### Worked example: which of the crystals of four elements has the wanted mean nearest-neighbour distance

The task is to find, among 14 crystals of four elements, a crystal with a mean nearest-neighbour distance of 1.718 Å, within 0.030 Å. The mean nearest-neighbour distance is computed for one candidate after another, using RPBE in SIESTA 5.4.2. The mean atomic mass of each candidate is already known. It is listed below.

| candidate | structure | mean atomic mass (u) |
|---|---|---|
| Pd6BiSb3Se4 | Cm | 109.19 |
| YNi2B2C | I4/mmm | 39.99 |
| GaCuSeS | Cc | 61.08 |
| La3Si2N3O4 | Immm | 48.24 |
| MgZnCdO3 | Cm | 41.68 |
| GeBiSbS4 | I-4m2 | 75.94 |
| Sr2ZrTiO6 | Pmm2 | 41.03 |
| ScAlGaN3 | Imm2 | 30.61 |
| K2NbSbO6 | Fm-3m | 38.89 |
| ZrTiSi2O8 | P3 | 26.94 |
| Ta3AlSi2C5 | Cm | 62.37 |
| Mg5TeSe2S2 | R3m | 47.12 |
| Ti2Ta2VN5 | I4mm | 57.86 |
| Zr2HfTi2N5 | Immm | 52.67 |

Earlier results give us a guide for crystals of four elements. The mean atomic mass and the mean nearest-neighbour distance mostly rise together in them. So a higher mean atomic mass points to a larger mean nearest-neighbour distance.

First we take Ti2Ta2VN5. Its mean nearest-neighbour distance is 2.117 Å.

We are above the target. We therefore move to a lower mean atomic mass. The candidate ScAlGaN3 has 30.61 u and gives 2.104 Å.

Too high. Next comes ZrTiSi2O8, with a lower mean atomic mass of 26.94 u. It yields 1.727 Å.

The tolerance is met. We have found the crystal after three runs.